## Which of the crystals of three elements has the wanted Young's modulus

The Young's modulus of 12 crystals of three elements is not yet known. One with 84.1 GPa, within 10.0 GPa, is wanted. They are calculated one at a time with r2SCAN in VASP. Earlier calculations give the mean nearest-neighbour distance for each candidate. They are listed below.

```json
[
  {"candidate": "LaY3Se4 (Pm-3m)", "mean nearest-neighbour distance (Å)": 2.93},
  {"candidate": "BeSnP2 (I-42d)", "mean nearest-neighbour distance (Å)": 2.28},
  {"candidate": "AlIn2P3 (I-4m2)", "mean nearest-neighbour distance (Å)": 2.47},
  {"candidate": "Ga5BAs6 (P3m1)", "mean nearest-neighbour distance (Å)": 2.35},
  {"candidate": "YSc2N3 (I4/mmm)", "mean nearest-neighbour distance (Å)": 2.23},
  {"candidate": "ThSbTe (P4/nmm)", "mean nearest-neighbour distance (Å)": 3.24},
  {"candidate": "Ti3TaC4 (Pm-3m)", "mean nearest-neighbour distance (Å)": 2.19},
  {"candidate": "W2S5O (I4/mmm)", "mean nearest-neighbour distance (Å)": 2.18},
  {"candidate": "K2ICl (P4/mmm)", "mean nearest-neighbour distance (Å)": 3.38},
  {"candidate": "AlIn5N6 (P31m)", "mean nearest-neighbour distance (Å)": 2.04},
  {"candidate": "Ti2Co3Ir3 (R-3m)", "mean nearest-neighbour distance (Å)": 2.62},
  {"candidate": "Y3InN4 (R-3m)", "mean nearest-neighbour distance (Å)": 2.41}
]
```

For crystals of three elements, earlier results link mean nearest-neighbour distance and Young's modulus. A larger mean nearest-neighbour distance usually comes with a lower Young's modulus. The next candidate is chosen on this basis. Ga5BAs6 goes first and gives 124.7 GPa. Since this exceeds the target, the search moves to a larger mean nearest-neighbour distance. AlIn2P3 has 2.47 Å and gives 100.8 GPa. A straight line through the last two results puts the target at a mean nearest-neighbour distance of about 2.55 Å. Of the candidates left, Ti2Co3Ir3 is closest, at 2.62 Å. It gives 378.4 GPa. Against the rule of thumb, Ti2Co3Ir3 moved the result further from the target. The mean nearest-neighbour distance alone does not settle it. The search continues. Since the value is too high, the next choice is K2ICl, with a larger mean nearest-neighbour distance of 3.38 Å. The calculation returns 19.9 GPa. A straight line through the last two results reaches the target at a mean nearest-neighbour distance near 3.24 Å. The closest candidate still left is ThSbTe (3.24 Å), which gives 92.5 GPa. This crystal is the one sought. No further candidates need checking.